**Search among crystals of three elements for a target formation energy**

The question was which of 11 crystals of three elements has a formation energy of -0.708 eV/atom, within 0.080 eV/atom. We calculated the formation energy for one candidate at a time with revPBE in VASP 6.6.1. For each candidate, the mean atomic mass was known beforehand:

```
candidate  structure  mean atomic mass (u)
Si2Ge3Sn      C222_1                    65
TiAgS2           R3m                    55
Ta2NbN3          P-6                    83
Hf3TiN4        Pm-3m                    80
ScGaO3           R32                    33
BaSb2O6        P-31m                    53
TaCo2Ir       P4/mmm                   123
SiGe2Sn3        P3m1                    88
Si3Pb3N8        R-3m                    58
Li4BrCl3        Cmmm                    27
HfMoC           P3m1                    95
```

The choice followed earlier results for crystals of three elements, in which a higher mean atomic mass was mostly accompanied by a higher formation energy.

The first candidate was Si3Pb3N8, and its formation energy came out as 0.597 eV/atom. Too high. The next candidate, Li4BrCl3, had a lower mean atomic mass of 27 u and came out at -1.684 eV/atom. A linear estimate gave about 40 u for the mean atomic mass. The closest candidate left was ScGaO3, with 33 u, and it came out at -2.465 eV/atom. The result for ScGaO3 moved away from the target, against the rule of thumb, so the mean atomic mass was not all that counted. The search went on. Since the result was too low, we chose TiAgS2, with a higher mean atomic mass (55 u). Its result was -0.756 eV/atom. So this was the crystal in question, found after four runs.